## The band gap of AgGaS2 (I-42d) as a function of the biaxial strain in the (110) plane

The aim of this part is to find the biaxial strain in the (110) plane at which the band gap of AgGaS2 (I-42d) reaches 0.999 eV, to within 0.006 eV, using PBEsol calculations in GPAW. Only the settings -1.6, -0.8, 0, +0.8 and +1.6 % were available for the runs.

The search begins at -1.6 %, where the result is 1.012 eV. Run one used an end setting and came out too high. That leaves settings on one side only. Next is 0 %, which gives 0.948 eV. With the target between the results for -1.6 % and 0 %, the setting -0.8 %, which lies between these two, was tried next and gives 0.980 eV. Neither -1.6 % nor -0.8 % meets the tolerance, although the target of 0.999 eV lies between their results and the two settings are neighbours. The closest result is 1.012 eV, from -1.6 %. Drawing a straight line between both results gives about -1.28 % for the target.

The table below lists all of the runs described above, in the order in which they were carried out.

```
strain (%)	band gap (eV)
-1.6	1.012
0	0.948
-0.8	0.980
```